Biaxial strain in the (100) plane and the band gap of Cd4TeSe3 (Cm): locating a target value

Find the biaxial strain in the (100) plane for which the band gap of Cd4TeSe3 (Cm) equals 1.634 eV, within 0.004 eV. The calculations use mBJ and run in VASP. The crystal structures were relaxed beforehand with r2SCAN. Only the following settings can be computed: -1.2, 0, +1.2 and +2.4 %.

First, a run at 0 %. This gives 1.611 eV.

The value falls short of the target. A second point is needed to see the trend. At +2.4 % we get 1.658 eV.

The last two runs define a straight line. On it, the target lies at roughly +1.2 %. The closest setting we can use is +1.2 %, which gives 1.632 eV.

The target of 1.634 eV is reached within the tolerance. The search ends after three runs.